Goal: find the pressure at which the mean nearest-neighbour distance of Ba3ZrTi2O9 (Cmm2) reaches 2.117 Å, within 0.001 Å. Calculations with PET-OMat-S in UPET answer this. The settings open to us are limited to 0, 2.5, 5, 7.5 and 10 GPa.

Run one is at 0 GPa and gives 2.130 Å.

Current result too high, and pressure usually brings the atoms closer together, so the search moves to 2.5 GPa. Result: 2.123 Å.

The last two runs give a linear estimate of about 4.6 GPa. Nearest available: 5 GPa, with 2.117 Å.

This is within the tolerance, so the search ends.